Search over biaxial strain in the (001) plane for Si3Ge2Sn3C4 (Cm). Target density: 5.28 g/cm³ within 0.01 g/cm³. Each run is a PET-OMAD-S calculation in UPET 0.3.1. The available settings are 0, +1, +2 and +3 %. No others can be run.

Run 1, at 0 %: 5.46 g/cm³. Stretching a crystal usually lowers its density. The value so far is too high. So +2 % is tried next. It gives 5.32 g/cm³.

The last two points on a straight line give about +2.6 % for the target. The run goes to +3 %, the nearest option, and gives 5.26 g/cm³. The target of 5.28 g/cm³ is not met by any setting. It lies between the results for +2 % and +3 %. Both miss the tolerance. +3 % gives the closest value, 5.26 g/cm³. Interpolation suggests about +2.7 %.